Search for a target density among crystals of three elements

For 11 crystals of three elements, the question is which one reaches a density of 3.7 g/cm³ within 0.1 g/cm³. One candidate after another is calculated with rigid-ion Morse, using LAMMPS.

Each candidate's mean atomic mass, known beforehand, is given in the following table.

```
candidate  structure  mean atomic mass (u)
Li2SiO3       Cmc2_1                    15
MgZnO2        Pmc2_1                    30
TiSnO4          Pmmm                    38
CaZn3O4         R-3m                    38
TiCoO3           R-3                    31
Zn2SnO4       spinel                    45
MgZn2O3         P3m1                    34
Mg4ZnO5         Immm                    24
Sr2SnO4         Cmce                    51
Zr3TiO8         R-3m                    37
LiAlO2          P3m1                    16
```

Guided by earlier results for crystals of three elements, in which a higher mean atomic mass mostly came with a higher density, the search picks its candidates accordingly.

The first candidate is TiCoO3, with a calculated density of 4.8 g/cm³. Since the result exceeds the target, the next candidate is Mg4ZnO5, with a lower mean atomic mass of 24 u. Its result is 4.3 g/cm³. The last two results, on a straight line, point to a mean atomic mass near 16 u. Among the candidates not yet calculated, LiAlO2 (16 u) lies nearest and gives 2.8 g/cm³. The search ended without a match. Based on the results gathered and the rule that guided the search, the wanted crystal was expected to have a mean atomic mass between 16 u and 24 u, yet none of the untried candidates fell within that range. The closest result was that of Mg4ZnO5, at 4.3 g/cm³.